We look for the biaxial strain in the (100) plane that gives Te6H2C7 (P-1) a minimum direct gap of 1.15 eV, to within 0.01 eV, using HSE06+D3 in VASP 6.6.1. We can run the calculations only at -1, -0.5, 0, +0.5 and +1 %.

Starting point 0 %. Result: 1.22 eV. Above target, direction unknown. Second run at -0.5 %: 1.19 eV.

We fit a straight line to the last two runs, which hits the target near -1.17 %. The run at -1 %, closest to that, gives 1.15 eV. The result falls within the tolerance, and the search ends.